Finding the biaxial strain in the (001) plane that gives Fe2Ni (I4/mmm) a target density

I wanted to find the biaxial strain in the (001) plane at which the density of Fe2Ni (I4/mmm) reaches 9.231 g/cm³, within 0.007 g/cm³, using LDA calculations in VASP 6.6.1. Calculations can be carried out at -1.5, -1, -0.5 and 0 % and at no other setting.

At 0 %, the first result was 9.080 g/cm³. At this point the result is too low. I know that stretching a crystal usually lowers its density, so the next setting to try is -1 %. It gave 9.178 g/cm³.

The linear estimate from the two latest runs is -1.54 %. Taking the nearest setting, -1.5 %, I obtained 9.229 g/cm³. The result lies within the tolerance of the target, so no further runs are needed.